The question is which of 10 crystals of space group Pm-3m has an elastic constant C11 equal to 279.1 GPa to within 20.0 GPa. Candidates are calculated one after another with MACE-MPA-0, using MACE 0.3.16. Values of mean nearest-neighbour distance for all candidates are available from earlier calculations and are given in the table.

```
candidate  mean nearest-neighbour distance (Å)
Fe3NiN                                  2.0292
HfTa3C4                                 2.2540
Cr3InN                                  2.1276
GaFe3N                                  2.0346
CdNi3C                                  2.0878
Hf3MoC4                                 2.2870
HfIn3N4                                 2.3457
Ca3SiO                                  2.5807
Sr3SiO                                  2.7324
Ti3SnC                                  2.2830
```

Among crystals of space group Pm-3m, a larger mean nearest-neighbour distance has mostly gone with a lower elastic constant C11 in earlier results. The next candidate is chosen on this basis. Candidate 1: Cr3InN. Calculated elastic constant C11: 203.2 GPa. To raise the result, GaFe3N is chosen, whose mean nearest-neighbour distance is smaller (2.0346 Å). Its value is 273.6 GPa. This is the crystal that was looked for. No further candidates are examined.